The task is to find, among 9 crystals of space group Pmm2, a crystal with a formation energy of -1.18 eV/atom within 0.10 eV/atom. We use SevenNet-0 in SevenNet 0.13.0 and treat the candidates one by one. Each candidate comes with a known mean atomic mass, listed here.

```
candidate,mean atomic mass (u)
Ca2LaTaO6,50
AlCu6Sn,66
PdPtTeSe,127
ZrHf3Se8,105
SrCaTi2O6,32
NaLaZr2O6,44
CsTiSeO,69
Sr2NbBiO6,57
ZrPbBi2O6,81
```

Earlier calculations on crystals of space group Pmm2 reveal a trend: the crystals with a higher mean atomic mass mostly show a higher formation energy as well. The search follows this trend.

1. We begin with NaLaZr2O6, which gives -3.13 eV/atom.
2. We are below the target and move to ZrHf3Se8, whose mean atomic mass of 105 u is higher. This gives -1.15 eV/atom.

This is the crystal the search looks for, and the search ends after two runs.